**Finding the pressure that gives WPb3O6 (Fm-3m) a chosen mean nearest-neighbour distance**

The aim here is to find the pressure at which the mean nearest-neighbour distance of WPb3O6 (Fm-3m) reaches 2.156 Å, to within 0.001 Å. This was done with calculations using LDA in SIESTA. It should be said that runs could only be carried out at 0, 1.5, 3 and 6 GPa, and no intermediate settings were considered.

Starting at 0 GPa gives a value of 2.168 Å.

It is known that pressure usually brings the atoms closer together. As the result up to this point was too high, this pointed towards 3 GPa, which gave 2.156 Å.

Since this is within the tolerance, the search stopped at this point, having taken two runs.